Calculations with MACE 0.3.16 at the MACE-MPA-0 level were used to find the pressure for which the mean nearest-neighbour distance of SiSnC3 (R3m) lies within 0.0010 Å of 1.8684 Å. Only a fixed set of settings could be run, namely 0, 4, 8 and 12 GPa.

A first run at 0 GPa resulted in 1.8781 Å.

The last result was too high, and because pressure usually brings the atoms closer together, the following run used 4 GPa. It returned 1.8680 Å.

With this value inside the tolerance, I ended the search, having made two runs.

An interpolation between the runs places the exact value of 1.8684 Å at about 3.84 GPa.